We sought the crystal among 12 crystals of space group I4/mmm that contain nitrogen whose elastic constant C13 is 121.5 GPa, within 1.0 GPa. The elastic constant C13 was calculated for one candidate at a time with PET-OMat-S in UPET 0.3.1. Earlier calculations provide the volume per atom for every candidate. These values are given in the following table.

```
candidate	volume per atom (Å³)
Zr2Hf3N5	11.845
Zr3CN2	12.448
Al2GaN3	8.857
Nb3CN2	11.265
Zr2Nb3N5	11.505
Hf4CN2	13.609
Hf2RuN3	11.245
Hf2Nb2CrN5	10.973
Hf4CN3	11.892
Hf2CrN3	10.956
Hf2Nb2AlN5	10.907
Nb3V2N5	10.265
```

Among crystals of space group I4/mmm that contain nitrogen, a larger volume per atom mostly goes with a lower elastic constant C13, according to earlier results. We use this to guide the search.

For the first candidate, Nb3CN2, the elastic constant C13 came out as 109.9 GPa. To raise the result, the next candidate needed a smaller volume per atom. Hf2Nb2AlN5, with 10.907 Å³, gave 143.3 GPa. Drawing a straight line through the last two results gives a volume per atom of about 11.141 Å³ for the target. We chose Hf2RuN3, at 11.245 Å³, and obtained 121.2 GPa. It is therefore the crystal that was looked for. The search required three runs.